# Searching crystals that contain arsenic for a wanted minimum direct gap

Which of 15 crystals that contain arsenic has a minimum direct gap of 2.02 eV, within 0.10 eV? To find out, we run PBE0 calculations in VASP 6.6.1, one candidate per run. One thing to keep in mind is that the structures were relaxed beforehand with a different method, PBEsol. Each candidate comes with a known mean atomic mass:

```
candidate   structure  mean atomic mass (u)
GaIn2AsP2        P3m1                  72.7
CaAuAs       P6_3/mmc                 104.0
Mg3Cd3As4       P-42m                  71.0
Ga6SbAsP4          Cm                  61.6
Mg2As2O7         C2/m                  28.2
Au3AsS3           R3c                 108.9
Ga2AsP            R3m                  61.3
GaInSbAs         Pmm2                  95.3
Al2BiAs          P3m1                  84.5
Al4As3P            Pc                  45.5
FePdAs2Se2       P2_1                  78.3
Al4SbAs3         P3m1                  56.8
AlGa3Sb3As        R3m                  84.5
Na3As        P6_3/mmc                  36.0
AlAs         wurtzite                  51.0
```

Here is what guides the choice: among crystals that contain arsenic, a higher mean atomic mass mostly goes with a smaller minimum direct gap, going by earlier results.

1. We start with Al4As3P, whose minimum direct gap comes out as 2.81 eV.
2. That is too high, so a crystal with a higher mean atomic mass comes next: Al4SbAs3, with a mean atomic mass of 56.8 u. It gives 2.07 eV.

So this is the crystal we were looking for.